Setting the mean nearest-neighbour distance of Na5InS4 (P2_1/m) through the choice of share of S replaced by Se

At which share of S replaced by Se does the mean nearest-neighbour distance of Na5InS4 (P2_1/m) reach 2.78 Å, within 0.01 Å? MACE-MPA-0 calculations in MACE answer this. No setting other than 0, 37.5, 50, 87.5 and 100 % can be run.

We start at 0 % and obtain 2.66 Å.

The first run used an end setting of the range and its result was too low, so only settings on one side remain. The next is 37.5 %, which gives 2.68 Å.

The target is still not reached after a step in the right direction, so the next run is at 87.5 %: 2.75 Å.

The change helped but was not enough. At 100 %, further along, the result is 2.79 Å.

That meets the target 2.78 Å within the tolerance. Search complete after four runs.

By interpolation, the setting for exactly 2.78 Å is about 96.9 %.